Which of 11 films with (110) faces reaches an ionisation energy of 6.8 eV, within 0.2 eV? LDA calculations in VASP test one candidate at a time. Structures come from an earlier relaxation with HSE06. Earlier calculations already provide the band gaps of the candidates, shown here:

```
candidate	crystal structure	film	band gap (eV)
CuBSe2(110)	I-42d	5.6 Å	0.986
CdZnS2(110)	I-42d	7.9 Å	1.833
ZrO2(110)	P2_1/c	10.9 Å	3.722
Ca2Ge3O8(110)	C2/m	10.3 Å	3.082
HfO2(110)	P2_1/c	3.6 Å	3.879
Ba2Sn3O8(110)	C2/m	17.1 Å	1.985
MgZnSe2(110)	I-42d	8.2 Å	2.192
ZnMoO4(110)	P2/c	3.6 Å	3.192
Mg3BN3(110)	P4/mmm	10.9 Å	0.487
MgF2(110)	rutile	16.4 Å	5.816
Sr2MgSb2(110)	Cmc2_1	9.2 Å	0.735
```

Since a larger band gap has mostly meant a higher ionisation energy for films with (110) faces in earlier results, the next candidate is picked by its band gap.

1. Starting with CuBSe2(110), the calculated ionisation energy is 5.5 eV.
2. To go up, the next choice is MgZnSe2(110), whose band gap of 2.192 eV is larger. It gives 6.2 eV.
3. A straight line through the two latest results reaches the target at a band gap of about 3.226 eV. Next is ZnMoO4(110), the closest left at 3.192 eV, giving 7.9 eV.
4. The linear estimate from the last two results is a band gap of about 2.545 eV. The closest remaining candidate is Ca2Ge3O8(110), at 3.082 eV: 6.9 eV.

The result meets the target of 6.8 eV, which ends the search with this crystal.